Among 9 crystals that contain aluminium, we look for one with an effective hole mass of 0.511 mₑ within 0.030 mₑ, calculating the effective hole mass with PBE in VASP 6.6.1 for one candidate at a time.

Previous calculations already determine the band gap for every candidate, which the table summarises.

```
candidate  structure  band gap (eV)
GaAlN2           R3m            2.5
YAl4N5          I4/m            2.5
Al4GaAs5        Imm2            1.4
AlIn3BP5          Cm            0.4
AlBiO3        I4/mcm            1.6
Al5As4P        I-4m2            1.5
Al2O3           Pbcn            5.3
Al5Sb2As3         C2            1.3
YAl5N6          P2/m            2.0
```

Earlier results for crystals that contain aluminium show that those with a larger band gap mostly have a larger effective hole mass. This guides the choice of candidates.

Our first calculation, for Al5As4P, gives an effective hole mass of 0.251 mₑ. The value falls short of the target, so we move to GaAlN2, whose band gap of 2.5 eV is larger. It gives 0.495 mₑ. This crystal meets the target of 0.511 mₑ, and the search stops.